### The effective electron mass of crystals of three elements and the search for a target value

Among 14 crystals of three elements, we search for one with an effective electron mass of 0.65 mₑ within 0.03 mₑ, calculating each candidate separately with GLLB-SC in GPAW. All structures used here had first been relaxed with PBE.

The band gap of each candidate is known from earlier calculations and is listed in the table below.

```
candidate,band gap (eV)
Sr3CdF8 (Pm-3m),8.8
Ga3InN4 (Amm2),1.5
ZrSi5C6 (P3m1),1.6
Cd4SeS3 (P-43m),1.9
Sr2TeCl2 (Ibam),5.7
ZnGa2Se4 (I-4),2.4
Cd5PbSe6 (P3m1),1.7
Ga3InO6 (Cm),3.8
MgHfAs2 (I-42d),2.3
BiVO4 (I4_1/amd),3.9
HfSi2O6 (C222),9.1
Zn3HgS4 (P3m1),1.8
ScGaN2 (P3m1),3.6
LiCuO (I4/mmm),2.8
```

Among crystals of three elements, a larger band gap has mostly come with a larger effective electron mass in earlier results. The search used this to decide which candidate to try.

1. Starting with MgHfAs2, the calculated effective electron mass is 0.80 mₑ.
2. This is too high, so a crystal with a smaller band gap is next: Ga3InN4, whose band gap is 1.5 eV. It gives 0.12 mₑ.
3. From a straight line through the last two results, the target should lie at a band gap of about 2.1 eV. Cd4SeS3, at 1.9 eV, is the nearest of those left and gives 0.14 mₑ.

To reach the target of 0.65 mₑ, the search rule and the values obtained so far call for a band gap in the range 1.9 eV to 2.3 eV. The untried candidates all lie outside this range, and for this reason no further runs were made. The best result remains that of MgHfAs2, 0.80 mₑ.